For Sc4Ti3O12 (R-3), a mean nearest-neighbour distance of 2.0010 Å is targeted, with a tolerance of 0.0030 Å. The share of Ti replaced by Zr is varied, and each setting is calculated with rigid-ion Morse in LAMMPS 22 Jul 2025. Each calculation must use one of the settings 0, 33.3, 66.7 and 100 %. Settings outside this list are not available.

The initial setting is 0 %. It gives 1.9940 Å. The first run was made at an extreme setting. Its result was too low. This left only the settings on one side as candidates. The next choice was 66.7 %, which gave 2.0559 Å. The runs at 0 % and 66.7 % enclose the target. The intermediate setting 33.3 % gives 2.0009 Å. This value is within the tolerance. The search ends after three runs.